A target density among crystals of space group R-3m

Among 10 crystals of space group R-3m, which one reaches a density of 8.70 g/cm³, within 0.40 g/cm³? We calculate the density with SevenNet-l3i5 in SevenNet 0.13.0, candidate by candidate. For each candidate, the mean atomic mass is already known:

\begin{tabular}{lr}
\hline
candidate & mean atomic mass (u) \\
\hline
K2Na3F5 & 24.22 \\
RbYS2 & 59.62 \\
AuPd & 151.69 \\
ZrTa4C5 & 87.51 \\
Li4Zn2SnPb & 60.55 \\
Ti3WC4 & 46.94 \\
Gd2TeSe & 130.27 \\
TiNbAl2Ru4 & 74.88 \\
Mn2Co4HgGe & 77.35 \\
MgAg & 66.09 \\
\hline
\end{tabular}

Earlier results for crystals of space group R-3m show a trend. Those with a higher mean atomic mass mostly have a higher density. We use this to guide the choice.

First candidate: Li4Zn2SnPb, with a density of 5.76 g/cm³.

The result is too low. ZrTa4C5 has a higher mean atomic mass, namely 87.51 u. It comes out at 12.53 g/cm³.

Linear estimate from the last two results: mean atomic mass about 72.26 u. Closest remaining candidate TiNbAl2Ru4 (74.88 u) gives 8.54 g/cm³.

This is the crystal we wanted. No further candidates are needed.